At which biaxial strain in the (110) plane does KZnF3 (cubic perovskite) have a density of 3.954 g/cm³? Tolerance 0.008 g/cm³. Runs use PBEsol in VASP. Settings are limited to -1.2, 0, +1.2 and +2.4 %. Other values cannot be run.

Started at 0 %. Result: 4.012 g/cm³.

The result is too high. From physics, stretching a crystal usually lowers its density. So the search goes to +1.2 %. It gives 3.959 g/cm³. This meets the target of 3.954 g/cm³. Done after two runs.